# A target minimum optical phonon frequency among crystals that contain gallium

To find a minimum optical phonon frequency of 122.4 cm⁻¹ within 3.0 cm⁻¹ among 10 crystals that contain gallium, the candidates are calculated one by one with PET-OMat-S in UPET. For each candidate, the bulk modulus is known from earlier calculations and is given below.

```
candidate    structure  bulk modulus (GPa)
AlGa3InP5          R3m               72.62
Sc2AlGa2N5         R3m              199.83
ScGa2N3           P3m1              148.85
Mn6GaBi          P-6m2               70.90
Al3GaB2N6         P31m              224.98
Ga2CoCu        Heusler              133.72
GaCuTeS             Pm               21.43
Al4GaIn7N12       P3m1              140.17
Ga4As3            R-3m               52.97
YGaN2             P3m1              120.74
```

Within crystals that contain gallium, earlier results link a higher bulk modulus to a higher minimum optical phonon frequency in most cases. The candidates are chosen accordingly. For Al3GaB2N6, the first candidate, the calculation gives 202.4 cm⁻¹. The result lies above the target. The search therefore moves to Ga2CoCu, whose bulk modulus is lower at 133.72 GPa, and obtains 121.4 cm⁻¹. The crystal therefore meets the requirement, and no further candidate is examined.